From a set of 14 selenium-doped crystals, a crystal with a substitution energy of 8.33 eV, allowing a deviation of 0.30 eV, is to be found. Each candidate is calculated individually in the unnamed plane-wave code at the r2SCAN level. Values of change in volume per atom from earlier calculations are given for each candidate in the following table.

| candidate | crystal structure | defect | change in volume (%) |
|---|---|---|---|
| CaMoO4 | I4_1/a | Se-doped, cell of 24 atoms | 8.928 |
| Ta2O5 | Cmmm | Se-doped, cell of 42 atoms | 0.187 |
| Si3N4 | P31c | Se-doped, cell of 28 atoms | 3.369 |
| HfP | P6_3/mmc | Se-doped, cell of 32 atoms | 0.788 |
| MgAl2O4 | Cmcm | Se-doped, cell of 70 atoms | 3.369 |
| BaZnSnSb2 | Cmc2_1 | Se-doped, cell of 30 atoms | -0.684 |
| GaAlN2 | P3m1 | Se-doped, cell of 48 atoms | 3.799 |
| GaTe | rock salt | Se-doped, cell of 32 atoms | -1.147 |
| Cs2RbF3 | Fmmm | Se-doped, −1.2% biaxial strain in the (110) plane, cell of 30 atoms | 2.484 |
| ScIn3S6 | R3 | Se-doped, cell of 30 atoms | 0.693 |
| GaIn3As2P2 | R3m | Se-doped, cell of 32 atoms | 1.271 |
| Sb3Te2 | R-3m | Se-doped, cell of 65 atoms | -0.375 |
| Cu2AgPS4 | Pmn2_1 | Se-doped, cell of 32 atoms | 1.132 |
| LaMo6S8 | R-3 | Se-doped, cell of 30 atoms | 0.881 |

Earlier results for selenium-doped crystals show that those with a larger change in volume per atom mostly have a higher substitution energy. This is used to guide the choice of candidates. The calculation of Se-doped Ta2O5 is carried out first and gives 4.82 eV. The last result falls short of the target. A candidate with a larger change in volume per atom is therefore calculated: Se-doped Si3N4 (3.369 %), which yields 8.36 eV. The search ends here, since this crystal reaches the target of 8.33 eV within the tolerance after two runs.